This search covers 12 crystals of three elements. We seek a transverse speed of sound of 1.4 km/s within 0.1 km/s. Each candidate is calculated in turn with PET-MAD-S 1.6 in UPET. We already know the mean atomic mass of all candidates. The table shows it.

| candidate | structure | mean atomic mass (u) |
|---|---|---|
| InAlN2 | R3m | 42 |
| Si4Ge3C | P-43m | 43 |
| Hf4SiC3 | P6_3/mmc | 97 |
| Cu4I3Br | P-43m | 89 |
| In3Ag7Au2 | Amm2 | 124 |
| VMoN2 | Pnnm | 44 |
| TaNbP4 | Cm | 66 |
| InAuSb2 | R3m | 139 |
| MgSn2Sb2 | R-3m | 101 |
| CdSiAs2 | I-42d | 73 |
| CsKCl2 | Cmcm | 61 |
| Ag4PbP10 | R3m | 63 |

In earlier results for crystals of three elements, a lower transverse speed of sound mostly comes with a higher mean atomic mass. Candidates are chosen with this in mind. The first candidate is MgSn2Sb2. Its transverse speed of sound comes out at 2.0 km/s. Too high, so a crystal with a higher mean atomic mass is tried: In3Ag7Au2, at 124 u, which gives 1.3 km/s. The result is close enough to 1.4 km/s, so this is the crystal looked for.